Search among crystals that contain tantalum for a crystal with the wanted bulk modulus

This search looks for a crystal with a bulk modulus of 168.09 GPa, within 4.00 GPa, among 11 crystals that contain tantalum. Each candidate in turn gets a PET-MAD-S 1.6 calculation in UPET.

Earlier calculations give the formation energy of each candidate, as listed below.

| candidate | structure | formation energy (eV/atom) |
|---|---|---|
| TaW3Si8 | C2/m | −0.33 |
| TaNb2N3 | R32 | −1.37 |
| TaNbAs2 | Imm2 | −0.71 |
| Ta5NbN3 | Cm | −1.06 |
| HfTi2TaSi4Ge4 | C222 | −0.41 |
| TaW2SiGe5 | Cm | 0.00 |
| Ta3Nb3CN2 | P3 | −0.94 |
| TiTa2NbC4 | R3m | −0.83 |
| TaVRe2 | P2/m | −0.25 |
| HfTaC2 | P2/m | −0.95 |
| TaNb3N4 | Cmmm | −1.10 |

Among crystals that contain tantalum, a higher formation energy mostly goes with a lower bulk modulus, according to earlier results. The search uses this to choose among the candidates.

For the first candidate, TaVRe2, the calculation yields a bulk modulus of 200.47 GPa.

Since the value is too high, the next choice is TaW2SiGe5, with a higher formation energy of 0.00 eV/atom. The calculation returns 165.52 GPa.

This crystal is the one the search looks for, so the search ends here.